# Search for the pressure that sets the density of In2AsP (P-4m2)

This section searches for the pressure that gives In2AsP (P-4m2) a density of 4.963 g/cm³, with a tolerance of 0.009 g/cm³. All runs use PBE, as implemented in CP2K 2026.2. Calculations are available only at 0, 0.5, 1 and 2 GPa.

A first calculation at 1 GPa gives 5.024 g/cm³. It is known that pressure raises the density. With the value so far too high, the search moves to 0 GPa, which yields 4.936 g/cm³.

The last two runs, joined by a straight line, point to about 0.31 GPa. At 0.5 GPa, the nearest available setting, the result is 4.980 g/cm³. Since 4.963 g/cm³ falls between the results for the neighbouring settings 0 GPa and 0.5 GPa, and neither result is within the tolerance, no setting is accepted. The closest is 0.5 GPa, with 4.980 g/cm³. A straight line through both results meets the target at about 0.31 GPa.